Problem: which of 12 crystals that contain tantalum has an effective electron mass of 1.32 mₑ, within 0.03 mₑ? I calculate the effective electron mass with LDA in SIESTA, one candidate at a time.

I start from the band gaps found in earlier calculations, listed here for each candidate.

| candidate | structure | band gap (eV) |
|---|---|---|
| ScTaSn2O6 | Pmm2 | 1.600 |
| NaTaN2 | R-3m | 1.241 |
| TaNbAl2O8 | Cm | 3.551 |
| ScTaNbAlO8 | Cm | 3.245 |
| TaNb3N4O4 | Cm | 1.700 |
| Sc2TaNbO8 | Cm | 3.229 |
| Ba3SrTa2O9 | P-3m1 | 3.311 |
| Ba2TaBiO6 | R-3 | 2.470 |
| LiTaNbAgO6 | R3 | 1.926 |
| TaAsO4 | Cmmm | 0.923 |
| Na2TaNbO6 | R3 | 2.582 |
| Cs3TaNb2O9 | P4mm | 1.433 |

In earlier results for crystals that contain tantalum, the effective electron mass is mostly larger when the band gap is larger. This tells me which candidate to try.

My first choice is NaTaN2, which gives 0.58 mₑ. The value is too low, so the next candidate is ScTaNbAlO8, with a larger band gap of 3.245 eV. It yields 1.11 mₑ. To bring the value up I need a larger band gap, so I calculate TaNbAl2O8 (3.551 eV) and find 1.34 mₑ. This is the crystal I was looking for, found after three runs.